## Searching over the biaxial strain in the (0001) plane for a target density in GaIn3O6 (R3)

Here the aim is to adjust the biaxial strain in the (0001) plane until the density of GaIn3O6 (R3) comes within 0.01 g/cm³ of 7.01 g/cm³. Each run is a calculation with PBEsol in VASP. In the present case, a calculation can be run at -1.5, -0.75, 0, +0.75 and +1.5 % only.

To begin with, we try -1.5 %, and the result is 7.20 g/cm³. Our result is too high, and we use what is known to decide the next step. As stretching a crystal usually lowers its density, the appropriate setting is 0 %. With it we obtain 7.09 g/cm³. A linear estimate from the last two runs places the target near +1.09 %. The closest setting we can use is +0.75 %, and there the result is 7.04 g/cm³. Assuming a straight line through the two most recent points, we expect the target at about +1.20 %. The run at +1.5 %, the nearest available setting, gives 6.99 g/cm³. The search ends without a setting that meets the tolerance. The target of 7.01 g/cm³ lies between the results for +0.75 % and +1.5 %, which are neighbouring settings, but neither result is close enough. The closer of the two is +1.5 %, with 6.99 g/cm³. A straight line between the two results reaches the target at about +1.20 %.

The table below lists all the runs described above, in the order in which they were carried out.

| strain (%) | density (g/cm³) |
|---|---|
| -1.5 | 7.20 |
| 0 | 7.09 |
| 0.75 | 7.04 |
| 1.5 | 6.99 |